This search runs through 8 crystals that contain tin one by one. It stops at a minimum direct gap of 1.2 eV, within 0.1 eV. All calculations use HSE03 in the unnamed code. The geometries are rVV10-relaxed.

The mean atomic mass of all candidates is already at hand:

```
candidate	structure	mean atomic mass (u)
SnSb2Te4	R-3m	125
SnPbO3	P4mm	75
PtSnS4	P-3m1	74
Sn4Te2SeS	Pm	105
GeSnSe2S2	P3m1	69
ZnSnO2	P4mm	54
Ge3Sn5O8	Cm	59
HfSnSe2S2	P3m1	87
```

The choice is guided by earlier results for crystals that contain tin. There, a higher mean atomic mass usually means a smaller minimum direct gap.

1. The first candidate is Ge3Sn5O8. Its minimum direct gap comes out at 2.1 eV.
2. The value lies above the target. A candidate with a higher mean atomic mass is needed. HfSnSe2S2, at 87 u, gives 1.8 eV.
3. The result is too high. Next is Sn4Te2SeS, with a higher mean atomic mass (105 u). It gives 1.1 eV.

This crystal meets the target of 1.2 eV. The search stops.